We searched for the share of S replaced by Te that gave Cd4SeS3 (Cm) a formation energy of −0.363 eV/atom, within 0.020 eV/atom. The calculations used PBEsol+D3(BJ) in SIESTA 5.4.2. The available settings were 0, 33.3, 66.7 and 100 %. No others could be used.

The search began at 0 %, which gave −0.621 eV/atom.

The first run had used the setting at one end of the range. Its result was too low. Only settings on one side were left. The next was 33.3 %. It gave −0.487 eV/atom.

A linear estimate put the target at about 64 %. The next run used 66.7 %, the nearest setting. Result: −0.373 eV/atom.

That met the tolerance. The search was over after three runs.